### A search among films that contain gallium for a prescribed ionisation energy

From a pool of 13 films that contain gallium, one candidate at a time is calculated with r2SCAN in VASP, with the goal of finding an ionisation energy of 5.360 eV to within 0.040 eV. All structures had been optimised with PBE before the present calculations. The candidates are listed below together with their band gap, as obtained in earlier calculations.

| candidate | crystal structure | film | band gap (eV) |
|---|---|---|---|
| GaInTe2(11-20) | R-3m | 8.6 Å | 0.33 |
| Ga5As3P2(11-20) | R3m | 8.0 Å | 1.41 |
| Ga3Sb2As(100) | Imm2 | 8.6 Å | 0.93 |
| NbGaO4(100) | Cmmm | 13.1 Å | 1.42 |
| CaGa2As2(11-20) | R-3m | 8.1 Å | 0.49 |
| Al3GaAs3P(11-20) | R3m | 10.0 Å | 1.17 |
| AlGa2In3N6(10-10) | P31m | 10.1 Å | 1.11 |
| GaIn2SbP2(11-20) | P3m1 | 4.3 Å | 1.83 |
| GaIn5As6(010) | Cm | 13.0 Å | 0.77 |
| Al2Ga2InSb5(11-20) | R3m | 8.9 Å | 0.98 |
| GaN(10-10) | wurtzite | 8.4 Å | 1.83 |
| GaAlP2(11-20) | R3m | 7.8 Å | 1.65 |
| Ga2AsP(11-20) | P3m1 | 7.9 Å | 1.83 |

In the case of films that contain gallium, earlier work shows that a larger band gap is largely associated with a higher ionisation energy, and the search is steered accordingly.

The first candidate, Ga2AsP(11-20), gives an ionisation energy of 5.603 eV.

With the value too high, a smaller band gap is sought, and GaAlP2(11-20) (1.65 eV) is selected. It returns 5.851 eV.

Contrary to expectation, GaAlP2(11-20) takes the result further from the target. The band gap is thus not all that matters, and the search proceeds. Since the result lies above the target, the next candidate should have a smaller band gap. The choice is Ga5As3P2(11-20) (1.41 eV), giving 5.365 eV.

This crystal therefore meets the criterion of 5.360 eV, and the search concludes after three runs.